**Determination of the biaxial strain in the (010) plane giving a set strain normal to the plane for RuWO4 (Cmmm)**

Target: a strain normal to the plane of -0.4 % within 0.1 % for RuWO4 (Cmmm). Variable: biaxial strain in the (010) plane. Calculations: PBE, CP2K. Restriction: the setting is limited to -2, -1, +1 and +2 %.

Run 1 (-2 %): 0.8 %. The value so far is too high. Since a crystal that is stretched in a plane usually gets thinner across it, the next setting is -1 %, on the side this indicates. It gives 0.4 %.

A straight line through the last two runs reaches the target at about +1.0 %. The nearest available setting is +1 %, which gives -0.4 %. The result lies within the tolerance around the target -0.4 %. The search stops after three runs.